At which pressure does the density of SiC (R3m) come to 3.412 g/cm³, within 0.009 g/cm³? This is answered with calculations using Tersoff in LAMMPS 22 Jul 2025. At settings other than 0, 4, 8 and 16 GPa, no runs could be done.

We start at 0 GPa, which gives 3.301 g/cm³. Up to this point the value was too low. It is known that pressure raises the density, so the search moved to 8 GPa and obtained 3.413 g/cm³. The run at 8 GPa gives 3.413 g/cm³, which meets the target of 3.412 g/cm³. In total, two runs were needed. By interpolation between the runs, exactly 3.412 g/cm³ corresponds to about 7.93 GPa.